# Finding the pressure that gives InAgSO (P3m1) a chosen Fermi velocity

The target is a Fermi velocity of 2.97 ×10⁵ m/s for InAgSO (P3m1), with a tolerance of 0.01 ×10⁵ m/s. Runs with PBEsol in GPAW are made at different values of the pressure until it is met. The accessible settings are limited to 0, 1, 2 and 4 GPa.

A first run at 1 GPa gives 2.95 ×10⁵ m/s. The target lies above this value. A second run at 0 GPa is needed to see which way the value moves. It returns 2.97 ×10⁵ m/s. This result is within the tolerance. No further run is needed.